## Finding the strain along [010] under uniaxial stress that gives WMo2Se2S4 (Cm) a set transverse strain

Which strain along [010] under uniaxial stress gives WMo2Se2S4 (Cm) a transverse strain of −0.154 %, within 0.030 %? Runs with PBE+D3(BJ) in VASP 6.6.1 settle it. The available settings are -1.5, -0.75, +0.75 and +1.5 %, and no others.

At −0.75 %, the first result is 0.162 %. The value so far is too high. Since a crystal that is stretched in one direction usually shrinks across it, the next setting is +1.5 %, which gives −0.332 %. From a straight line through the last two points, the target lies at about +0.69 %. At +0.75 %, the nearest available setting, the run gives −0.164 %. The result is close enough to −0.154 %, and the search ends here.